Progress on finding a wanted volume per atom among crystals that contain caesium

Our aim is a crystal with a volume per atom of 18.6 Å³, within 0.9 Å³, among 10 crystals that contain caesium. We calculate candidates one after the other with LDA in VASP.

Below, we list the mean atomic mass of each candidate, available before the search.

```
candidate           mean atomic mass (u)
Cs2CdSe2O6 (R-3m)                  57.47
Cs4WTeO6 (P3)                      78.26
Cs2AgBiF6 (Fm-3m)                  69.67
CsHgSbSe3 (Cmc2_1)                115.36
Cs2GePbI6 (Pmc2_1)                130.71
CsKRuF6 (F-43m)                    43.01
Cs2SnPbI6 (Pmc2_1)                135.31
CsCdI2Br (C2)                     115.80
Cs2Sn2Br3Cl3 (Cm)                  84.93
Cs2MgSbI (Cc)                     107.76
```

The search relies on earlier results for crystals that contain caesium, in which a higher mean atomic mass mostly comes with a larger volume per atom.

We start with CsCdI2Br, which gives 35.7 Å³. The last value lies above the target, so the next candidate needs a lower mean atomic mass. We choose Cs2CdSe2O6 (57.47 u), which gives 17.5 Å³. A linear estimate from the last two results suggests a mean atomic mass of roughly 61.00 u. The closest remaining candidate is Cs2AgBiF6, with 69.67 u, whose calculation yielded 19.0 Å³. With this result the crystal matches 18.6 Å³, and the search stops after three runs.